**A target density of states near the Fermi level among crystals of space group P-1**

Target: a density of states near the Fermi level of 0.450 states/eV per atom, within 0.030 states/eV per atom. Candidates: 9 crystals of space group P-1. Each is calculated in turn with PBEsol in VASP. From earlier calculations, the volume per atom is known for every candidate:

```json
[
  {"candidate": "AgSiF6", "volume per atom (Å³)": 12.357},
  {"candidate": "In2AuSb2", "volume per atom (Å³)": 24.573},
  {"candidate": "AgPbF6", "volume per atom (Å³)": 16.438},
  {"candidate": "AgSnF6", "volume per atom (Å³)": 15.020},
  {"candidate": "ReSb4", "volume per atom (Å³)": 26.031},
  {"candidate": "AgGeF6", "volume per atom (Å³)": 13.302},
  {"candidate": "HfPt8Mo", "volume per atom (Å³)": 15.341},
  {"candidate": "MgAl4", "volume per atom (Å³)": 17.286},
  {"candidate": "CuIr", "volume per atom (Å³)": 13.563}
]
```

The choice is guided by earlier results for crystals of space group P-1: where the volume per atom is larger, the density of states near the Fermi level is mostly lower.

First: MgAl4. Result: 0.380 states/eV per atom. The result falls short of the target, so a crystal with a smaller volume per atom follows. HfPt8Mo, with 15.341 Å³, gives 1.034 states/eV per atom. Linear estimate: a volume per atom of about 17.078 Å³. Nearest remaining candidate: AgPbF6, at 16.438 Å³. Result: 0.514 states/eV per atom. The search stops here. Judging by the results and the rule that guided the search, a crystal with 0.450 states/eV per atom should have a volume per atom from 16.438 Å³ to 17.286 Å³. No candidate still untried has a volume per atom in that window. The closest was AgPbF6, with 0.514 states/eV per atom.